This section finds, by PBE calculations in SIESTA 5.4.2, the share of Ga replaced by Al at which the effective electron mass of ZnGa4CdO8 (C2/m) comes within 0.004 mₑ of 0.301 mₑ. Calculations are available only at 25, 50, 75 and 100 %.

The search begins at 25 % with a result of 0.212 mₑ. Run 1 was placed at a boundary setting and returned a value below the target. All remaining candidates lie on one side of it. The next run, at 50 %, returned 0.253 mₑ. The straight line through the previous two results meets the target at roughly 79 %, so the next run is at 75 %, the closest setting available. It gives 0.275 mₑ. The last step went in the right direction but not far enough. The next run, at 100 %, gives 0.300 mₑ. The deviation from the target 0.301 mₑ is within the tolerance, so the search stops here.